This section describes a search for the share of S replaced by Se that brings the lattice parameter c of GaAg2BS4 (I-4) to 9.976 Å, within 0.030 Å. All runs use PET-OMAD-S in UPET. Runs can be carried out at 0, 25, 50, 75 and 100 % only.

At 75 %, the starting point, the calculation returns 10.059 Å.

Being above the target, this result calls for a second run to show the direction of change. At 50 %, the value is 9.957 Å.

The target is met at 50 %, where the value is 9.957 Å. This concludes the search after two runs.

By interpolation between the runs, exactly 9.976 Å corresponds to a setting of approximately 54.7 %.